We want to know at which share of N replaced by O the lattice parameter b of Sc3Al2GaN6 (Cm) comes to 3.376 Å, give or take 0.005 Å. The calculations were done with r2SCAN in VASP. Keep in mind that we can run it at 0, 5.56, 8.33 and 16.67 %, and at no other setting.

I started at 8.33 %, which gave 3.365 Å. That is too low, and from one run alone it isn't clear which way to go, so the second run was at 0 %. It gave 3.357 Å. A straight line through the last two runs reaches the target at about 19.8 %. The nearest setting available is 16.67 %, which gave 3.391 Å. Neither 8.33 % nor 16.67 % gives a result within the tolerance, although they are neighbouring settings and 3.376 Å lies between their results. Of the two, 8.33 % comes closest, at 3.365 Å. Drawing a straight line between the two results puts the target at about 11.9 %.